The question is at which share of Mg replaced by Ca the mean nearest-neighbour distance of MgCl2 (CdI2 type) reaches 2.60 Å, within 0.01 Å. Calculations with r2SCAN+rVV10 in the unnamed code answer it. Values can be obtained at 0, 25, 50, 75 and 100 %, but not in between.

At 100 %, the first run gives 2.74 Å. Too high a result at the end of the range leaves only one direction open. The first run gave such a result. The next run therefore uses 50 %. It yields 2.55 Å. The runs at 50 % and 100 % lie on either side of the target. The next one is at 75 %, between them. The result is 2.61 Å. This lies close enough to the target of 2.60 Å. The search stops after three runs. Interpolating between the runs gives about 70.8 % for exactly 2.60 Å.